At which pressure does the lattice parameter b of Hf2Sn2TeS7 (Cm) reach 7.01 Å, within 0.02 Å? I answered this with PET-OMAD-S calculations in UPET. Runs are possible at 0, 2, 4 and 6 GPa and at no other settings.

At 0 GPa the result is 7.33 Å. The result so far is too high. Since pressure usually shortens the lattice parameters, I moved to 4 GPa, which gives 7.11 Å. Drawing a straight line through the last two results puts the target near 5.8 GPa. So next is 6 GPa, giving 7.02 Å. Done: 6 GPa gives 7.02 Å, which is within tolerance, after three runs in total.